The question is which strain along [110] under uniaxial stress brings the density of Ni3Cu (I4/mmm) to 9.040 g/cm³, within 0.008 g/cm³. Calculations with SevenNet-l3i5 in SevenNet answer it. Runs are possible only at -3, -1.5, 0, +1.5 and +3 %.

Run one is at +1.5 %. It gives 9.005 g/cm³. The value so far is too low. It is known that stretching a crystal usually lowers its density. This points to 0 %. The run there gave 9.045 g/cm³. The value falls inside the tolerance. The search took two runs in all.